Question: which of 9 crystals of space group P6_3/mmc has a band gap of 0.806 eV, within 0.050 eV? We calculate the band gap with AM05 in Quantum ESPRESSO 7.5, one candidate at a time. Structure relaxation was done separately, with PBEsol.

The mean atomic mass is known for all candidates. Here it is:

```
candidate  mean atomic mass (u)
NaNbS2                    45.00
CoAgO2                    49.70
ScTlS2                    78.36
InTlS2                    95.83
NaNbSe2                   68.46
Ti2RuC                    52.20
GaInO3                    46.51
TlBiS2                   119.37
NaNbO2                    36.97
```

Among crystals of space group P6_3/mmc, a higher mean atomic mass has mostly gone with a smaller band gap in earlier results, so the search uses that.

TlBiS2 first. Its band gap is 0.397 eV. Too low. So next a crystal with a lower mean atomic mass: ScTlS2, whose mean atomic mass is 78.36 u. It gives 0.797 eV. That settles it. This crystal is the one looked for.